ZrTi5 (P-6m2): pressure needed for a given density

ZrTi5 (P-6m2), density. Want 5.180 g/cm³, within 0.030 g/cm³. Will scan pressure. MACE-MPA-0 calculations in MACE 0.3.16. We can compute at 0, 5, 10 and 20 GPa and at no other settings.

At 20 GPa the value is 5.670 g/cm³.

The result is too high. From physics, pressure raises the density. So the search goes to 10 GPa. It gives 5.370 g/cm³.

By a straight line through the last two points, the target lies at about 3.7 GPa. The run at 5 GPa, the closest setting available, gives 5.197 g/cm³.

This meets the target of 5.180 g/cm³. Done after three runs.